Adjustment of pressure to obtain a given maximum atomic spin moment in VSe (Cmcm)

The search described here concerns the pressure at which the maximum atomic spin moment of VSe (Cmcm) attains 2.006 μB, allowing a deviation of 0.008 μB. It relies on calculations with PBE, run in GPAW. The crystal structures used in these calculations had previously been relaxed with PBEsol. Results can be obtained at 0, 2, 4 and 8 GPa, and at no other settings.

The first run, at 0 GPa, gives 2.044 μB.

Because the initial run employed an extreme setting and its result exceeded the target, the search can continue in one direction only. The setting 2 GPa is taken next and yields 2.005 μB.

With this result the target of 2.006 μB is met within the tolerance, and the search is complete.